From a set of 12 films with (11-20) faces that contain germanium, a crystal with an ionisation energy of 5.03 eV (tolerance 0.03 eV) is sought. The calculations are carried out with PBE in CP2K, for one candidate at a time. The structural parameters on which these values rest were obtained in an earlier relaxation with PBEsol. Previous calculations give the following values of the band gap for the candidates.

```
candidate,crystal structure,film,band gap (eV)
CaGe2(11-20),P6_3mc,8.0 Å,0.400
MgGeN2(11-20),P3m1,9.6 Å,0.749
Si3Ge2C(11-20),P3m1,3.6 Å,0.533
GeSn2Te2S(11-20),P3m1,6.3 Å,0.349
Ge3C(11-20),P3m1,3.6 Å,0.401
Mg3Zn5Ge2O10(11-20),–,"8 Å, Ge at the surface",2.240
SiGe2C(11-20),P3m1,3.5 Å,0.448
Si3Ge(11-20),R3m,"11.6 Å, H-capped",1.067
GeSn3C2(11-20),P3m1,3.8 Å,0.634
SiGe(11-20),R-3m,"3.9 Å, H-capped",2.185
VGe2Sb(11-20),R3m,3.6 Å,0.312
GeSnTeS(11-20),R3m,4.1 Å,1.045
```

For films with (11-20) faces that contain germanium, previous results show a tendency for the ionisation energy to be higher where the band gap is larger. This is used to guide the search.

The initial calculation, for Si3Ge(11-20), returns 4.60 eV. Too low. The search turns to SiGe(11-20), whose band gap of 2.185 eV is larger, and finds 5.05 eV. The search ends with SiGe(11-20), which gives 5.05 eV and thus lies within the tolerance. In all, two runs were made.